We want the pressure at which Mn2Ga5 (P4/mbm) has a lattice parameter c of 2.657 Å. A deviation of up to 0.003 Å is acceptable. The calculations use PBEsol in GPAW. Only the settings 0, 3, 6 and 12 GPa are open to us.

We begin at 6 GPa. The result is 2.619 Å.

So far the value is too low. We know that pressure usually shortens the lattice parameters. The search therefore moves to 0 GPa. The result is 2.656 Å. This falls within the tolerance. No further runs are needed.